A crystal with the wanted effective electron mass, picked from crystals that contain nitrogen

We want a crystal with an effective electron mass of 0.375 mₑ, within 0.010 mₑ, from a list of 12 crystals that contain nitrogen. Method: PBEsol, program: GPAW, one candidate per run.

Below is the band gap per candidate, as found in earlier calculations.

| candidate | structure | band gap (eV) |
|---|---|---|
| Si3Sn3N8 | Pm | 1.453 |
| ZrSi4GeN8 | Pm | 2.507 |
| SiGe5N8 | F-43m | 1.919 |
| Si3N4 | I-43d | 3.935 |
| InBN2 | R3m | 0.844 |
| Zr2Si3GeN8 | R-3m | 2.224 |
| KTiCuN2 | P-4m2 | 1.049 |
| Sc4InN5 | C2/m | 0.690 |
| Y3Sc2InN6 | Cm | 0.624 |
| Sc5Al3N8 | P3m1 | 1.320 |
| SiGeSnN4 | P2_1/m | 1.774 |
| ScIn2N3 | Cmc2_1 | 1.550 |

Among crystals that contain nitrogen, a larger band gap mostly goes with a larger effective electron mass in earlier results. We use that to guide the choice.

Run 1 is SiGeSnN4, and the effective electron mass comes out as 0.281 mₑ.

That falls short. Trying a larger band gap with Zr2Si3GeN8 (2.224 eV) gives 0.578 mₑ.

A straight line through the last two results puts the target at a band gap of about 1.916 eV. Of those left, SiGe5N8 (1.919 eV) is closest, and it gives 0.369 mₑ.

So this crystal is the one the search was after. Done after three runs.